Determination of the thickness of a film with (001) faces that gave NbSi2 (I4/mmm) the wanted mean nearest-neighbour distance

The task was to find the thickness of a film with (001) faces at which the mean nearest-neighbour distance of NbSi2 (I4/mmm) reached 2.5147 Å, within 0.0050 Å. This was determined with LDA calculations in GPAW. Runs were possible only at 4.1, 8.2, 12.2 and 16.3 Å.

A first calculation at 16.3 Å returned 2.5747 Å. Since the first run was already at the limit of the range and gave too high a value, the remaining settings all lay in one direction. 8.2 Å was selected next. Result: 2.5153 Å. This satisfied the target value, 2.5147 Å, within the tolerance. The search was stopped after two runs.